At which shear strain between [1-100] and [11-20] does the minimum direct gap of SiC (P6_3mc) come to 4.35 eV, within 0.01 eV? We answer this with HSE06 calculations in VASP. We can run the calculation at 0, +1.5, +3 and +4.5 %, and at no other setting.

At +4.5 %, the first run yields 4.20 eV. An extreme setting was tried first. The value there is too low. Only one direction is left open. Setting +1.5 % is run next. It yields 4.35 eV. The result is close enough to 4.35 eV. No further run is needed.